Among 13 crystals of space group Pc, one with a formation energy of -0.7208 eV/atom, within 0.1000 eV/atom, was sought. Candidates were calculated one after another with PBEsol, using Quantum ESPRESSO.

Below, each candidate is listed with its volume per atom, taken from earlier calculations.

```
candidate  volume per atom (Å³)
ScTaO4                   10.706
ZrVO4                    10.521
ScNbO4                   10.731
NaCuI2O6                 16.099
ZrWN2O2                  10.863
HfNbO4                   10.650
HfSnS4                   19.900
CaZrCu2S4                17.108
Cs2ZnCdO3                18.412
Zn2SiGeN4                10.790
NaAgI2O6                 16.515
CdSe2C2                  16.910
TiVO4                    10.048
```

For crystals of space group Pc, earlier results indicated that the formation energy was mostly higher where the volume per atom was larger. This rule guided the search.

The calculation for ZrVO4, the starting candidate, gave -2.9428 eV/atom. Too low. The search moved to a larger volume per atom and chose CdSe2C2, at 16.910 Å³, which gave 0.8619 eV/atom. To bring the value down, ZrWN2O2 was calculated next, its volume per atom being 10.863 Å³ and thus smaller. The result was -1.8215 eV/atom. The result was too low, so a crystal with a larger volume per atom was taken next: NaCuI2O6, whose volume per atom is 16.099 Å³. It gave -0.6744 eV/atom. As this crystal met the target of -0.7208 eV/atom, it was taken as the result of the search.